**Tuning the volume per atom of Ba2RuPbO6 (P4/mmm) through the biaxial strain in the (001) plane**

Using SevenNet-l3i5 in SevenNet, we determine the biaxial strain in the (001) plane at which Ba2RuPbO6 (P4/mmm) attains a volume per atom of 14.599 Å³, to within 0.050 Å³. We compute this quantity only at -2.4, -1.2, 0, +1.2 and +2.4 %.

We start at 0 % and obtain 15.094 Å³. The value so far is too high. Since stretching a crystal usually gives it more volume, the next run uses -1.2 %, which gives 14.841 Å³. The straight line through the two most recent points crosses the target at roughly -2.3 %. Running at -2.4 %, as close as the settings allow, gives 14.599 Å³. With this value inside the tolerance around the target of 14.599 Å³, the search concludes.